## Searching crystals of space group C2/c that contain oxygen for a chosen density

We look for a crystal among 9 crystals of space group C2/c that contain oxygen whose density is 6.729 g/cm³, within 0.100 g/cm³. The density is calculated with PBE, using VASP, for one candidate after the other. For every candidate, the mean atomic mass is already known. It is given in the following table.

```
candidate	mean atomic mass (u)
SbO2	51
NaMgSO4F	20
BaH4Br2O2	37
CuO	40
MgSnO2	44
Ho2O	115
TeO	72
ZrO2	41
InSbO2	67
```

We can narrow the search with a trend seen in earlier results for crystals of space group C2/c that contain oxygen: those with a higher mean atomic mass mostly also have a higher density.

The first candidate is ZrO2, with a density of 5.915 g/cm³. The value falls short of the target, so we go to a higher mean atomic mass. For SbO2 (mean atomic mass 51 u), the result is 6.347 g/cm³. From a linear estimate, a mean atomic mass of about 60 u should hit the target. Of the remaining crystals, InSbO2 is closest at 67 u, and its result is 5.744 g/cm³. The result for InSbO2 moved away from the target, against the rule of thumb. So the mean atomic mass is not all that counts. The search goes on. Since the result is below the target, we look for a higher mean atomic mass. TeO, at 72 u, gives 6.702 g/cm³. The search ends here, as this crystal matches what we were looking for.